Our target is a transverse strain of 0.6 % for GaN (wurtzite), with a tolerance of 0.1 %. The setting we vary is the strain along [1-100] under uniaxial stress, and each run uses PBEsol in Quantum ESPRESSO. Only the settings -2.4, -1.2, +1.2 and +2.4 % can be used for runs.

At -1.2 %, the first calculation gives 0.3 %. So far the result is too low, and a crystal that is stretched in one direction usually shrinks across it. The search therefore moves to -2.4 %, on the side that corrects this, and obtains 0.6 %. The result is within the tolerance, which ends the search.